## Selection of a crystal with a prescribed minimum direct gap from crystals that contain selenium

This entry documents a search among 8 crystals that contain selenium for a minimum direct gap of 0.40 eV (tolerance 0.07 eV), evaluating candidates individually with MS2 in VASP. Structural relaxation was carried out separately, with LDA, before the properties were computed.

Listed below is the mean atomic mass of each candidate, which is known beforehand.

| candidate | structure | mean atomic mass (u) |
|---|---|---|
| Be2Cd2SeS3 | Pmm2 | 52 |
| In2Se3 | P6_1 | 93 |
| Zn2Cd2SeS3 | Pmm2 | 66 |
| Pb2TeSe | R-3m | 155 |
| Cd2Hg2SeS3 | Pmm2 | 100 |
| Mg2Cd2SeS3 | Pmm2 | 56 |
| Cs2CdSe2O6 | R-3m | 57 |
| ZnCdSe2 | R3m | 84 |

Among crystals that contain selenium, a higher mean atomic mass has mostly gone with a smaller minimum direct gap in earlier results, and the search uses this as a guide.

Zn2Cd2SeS3 is taken first. Its minimum direct gap comes out as 1.60 eV. The value is above the target. Next comes a crystal with a higher mean atomic mass: Cd2Hg2SeS3, at 100 u. Its result is 0.35 eV. This crystal is the one that was sought, and the search ends here.